A target density among crystals of three elements

Let's search 12 crystals of three elements for one whose density comes to 3.2 g/cm³, within 0.2 g/cm³, calculating one candidate at a time with PET-OMat-S in UPET.

Already known for each candidate is its mean atomic mass, shown below.

```
candidate	mean atomic mass (u)
Ti3GaN4 (Pm-3m)	33.67
WMo6C7 (Cm)	60.26
GePb3Se4 (P4/mmm)	126.26
Fe7NiN2 (P4/mmm)	47.76
NaNdS2 (R-3m)	57.84
CoNiSi4 (C2/m)	38.33
B3Sb2As (Imm2)	58.48
FePd4Pt3 (I4/mmm)	133.35
Li2CrF6 (P4_2/mnm)	19.98
Al2CoAg (Heusler)	55.19
Sr2HfO4 (I4/mmm)	59.68
CuAuSn2 (Pmma)	124.48
```

Going by earlier results for crystals of three elements, those whose mean atomic mass is higher mostly have a density that is higher. That steers the next pick.

Our first calculation is for FePd4Pt3, which comes to 14.7 g/cm³. The value is too high. A crystal with a lower mean atomic mass is taken next, Ti3GaN4 (33.67 u), and gives 5.7 g/cm³. That is too high, so a crystal with a lower mean atomic mass comes next: Li2CrF6, with a mean atomic mass of 19.98 u. It gives 3.1 g/cm³. This is the crystal that meets 3.2 g/cm³, and we stop.